To answer at which strain along [0001] under uniaxial stress the transverse strain of TaCrWC (P-3m1) reaches -0.75 % within 0.08 %, runs with PET-MAD-S 1.6 in UPET 0.3.1 are carried out. Only the settings -2.4, -1.2, +1.2 and +2.4 % were available for the runs.

With +1.2 % as the first setting, the result is -0.39 %. It is known that a crystal that is stretched in one direction usually shrinks across it. With the present value too high, the next run therefore uses +2.4 %, which yields -0.74 %. The run at +2.4 %, with -0.74 %, meets the target of -0.75 %. In all, two runs were needed.